### A target Debye temperature among crystals of the CsCl type

Which of 10 crystals of the CsCl type has a Debye temperature of 259.4 K, within 20.0 K? The Debye temperature is calculated with r2SCAN in VASP 6.6.1 for one candidate at a time. The following table gives the known mean atomic mass of every candidate.

| candidate | mean atomic mass (u) |
|---|---|
| CaHg | 120 |
| LaIn | 127 |
| ZrRu | 96 |
| BaHg | 169 |
| HfCo | 119 |
| MnSi | 42 |
| SrHg | 144 |
| TiFe | 52 |
| VRu | 76 |
| KBr | 60 |

Within crystals of the CsCl type, earlier results link a higher mean atomic mass to a smaller value of Debye temperature in most cases. The candidates are chosen accordingly.

1. The first candidate is ZrRu, with a Debye temperature of 399.1 K.
2. Too high a value calls for a higher mean atomic mass, so LaIn (127 u) follows. It gives 192.2 K.
3. A straight line through the previous two results reaches the target at a mean atomic mass of about 117 u. Calculating HfCo, the closest remaining candidate at 119 u, gives 345.0 K.
4. From a linear estimate, the target corresponds to a mean atomic mass of about 123 u. The search continues with CaHg, whose mean atomic mass of 120 u is nearest, and obtains 197.1 K.

No untried candidate has a mean atomic mass between 119 u and 120 u, which is the range that the guiding rule and the results so far indicate for the wanted crystal. The search therefore stops at this point. Its closest result was the value of 197.1 K for CaHg.